At which biaxial strain in the (10-10) plane would the volume per atom of Zn2BeS3 (P3m1) come to 17.93 Å³, within 0.03 Å³? This was determined by PBEsol calculations in Quantum ESPRESSO. The set of settings at which runs could be made was restricted to 0, +1, +2 and +3 %.

The first run, at 0 %, gave 17.50 Å³. The current value was too low, and stretching a crystal usually gives it more volume. Accordingly, +2 % was chosen as the next setting. Its run gave 17.93 Å³. This value was accepted as within the tolerance, which ended the search.